Tuning the minimum direct gap of Al2GeSe (I-42d) through the biaxial strain in the (001) plane

At which biaxial strain in the (001) plane does the minimum direct gap of Al2GeSe (I-42d) reach 1.76 eV, within 0.01 eV? Calculations with EV93 in VASP should answer this. The geometries used here had been relaxed with r2SCAN first. Only a fixed set of settings can be run here: 0, +1, +2 and +3 %.

The search begins at +3 %, with a result of 1.56 eV. We started at the end of the range, and the result came out too low. That leaves settings on one side only. Next is +1 %, which gives 1.72 eV.

That was the right way, though not far enough. A run further on, at 0 %, gives 1.79 eV. This search comes up empty. The results for 0 % and +1 %, which are next to each other, bracket 1.76 eV, but neither is within the tolerance. 0 % gets closest, at 1.79 eV. A straight line between them crosses the target at roughly +0.4 %.

All runs described above, in the order they were made:

```
strain (%)	minimum direct gap (eV)
3	1.56
1	1.72
0	1.79
```